### Finding the biaxial strain in the (0001) plane at which HfWTe2S2 (P-6m2) reaches a given in-plane stress

The in-plane stress of HfWTe2S2 (P-6m2) depends on the biaxial strain in the (0001) plane. We seek the setting that gives 1.8 GPa, within 0.2 GPa, using calculations with rev-vdW-DF2 in VASP. Calculations are available only at the following settings: -1, -0.5, +0.5 and +1 %.

At -0.5 %, the initial run gives -0.8 GPa. We know from physics that more stretching needs more tensile stress. With the present value too low, the appropriate next setting is +0.5 %, and the calculation there gives 0.9 GPa. Drawing a straight line through the two most recent points, we expect the target at roughly +1.03 %. The closest setting we can use is +1 %. It gives 1.7 GPa. With 1.7 GPa at +1 %, the target is met. The search required three runs.

For reference, the table below lists every run described above, in the order in which it was made.

```
strain (%)  in-plane stress (GPa)
-0.5                         -0.8
0.5                           0.9
1                             1.7
```